We search 15 crystals of space group P-3m1 for a volume per atom of 20.98 Å³ within 0.50 Å³, running PW91 in VASP on one candidate after another. The table below lists the known mean atomic mass of each candidate.

| candidate | mean atomic mass (u) |
|---|---|
| SnPb2Se3 | 128.34 |
| Al2CuRu3 | 70.12 |
| Ba3ZrHf2O9 | 66.95 |
| ZrHfMo4N6 | 61.46 |
| Cu2AuSn3 | 113.37 |
| TiAl2Ru3 | 67.51 |
| Ba3ZrPb2O9 | 70.77 |
| TiAl | 37.42 |
| AlIr2Si2 | 93.52 |
| CuAuSn2 | 124.48 |
| Cu2AuBi3 | 158.50 |
| ZrTiMo4N6 | 50.58 |
| CoRh | 80.92 |
| Al3Ni2 | 39.67 |
| Ba3ZrSn2O9 | 58.98 |

Within crystals of space group P-3m1, a higher mean atomic mass mostly means a larger volume per atom, as earlier results show. This trend steers the selection.

The search begins with AlIr2Si2. Its volume per atom comes out at 15.13 Å³. That is too low, so the next candidate has a higher mean atomic mass: SnPb2Se3, at 128.34 u. It gives 29.18 Å³. A straight line through the last two results puts the target at a mean atomic mass of about 108.02 u. The closest remaining candidate is Cu2AuSn3, at 113.37 u, and it gives 20.84 Å³. That result matches the target within the tolerance, and this crystal is the one the search looks for.